# A search over biaxial strain in the (0001) plane for a chosen mean nearest-neighbour distance of MoTeS (P3m1)

To find the biaxial strain in the (0001) plane at which MoTeS (P3m1) had a mean nearest-neighbour distance of 2.562 Å, within 0.001 Å, a series of rev-vdW-DF2 calculations was run in VASP. Runs could be performed only at 0, +0.5, +1 and +1.5 %.

At 0 %, the first run gave 2.552 Å. The result up to this point had been too low. As stretching a crystal usually moves its atoms apart, +1 % lay on the side that should correct this, and it gave 2.559 Å. A linear estimate from the last two runs put the target at about +1.43 %, so the next run was made at the nearest available setting, +1.5 %. It gave 2.562 Å. The search was therefore finished, having reached 2.562 Å within the tolerance.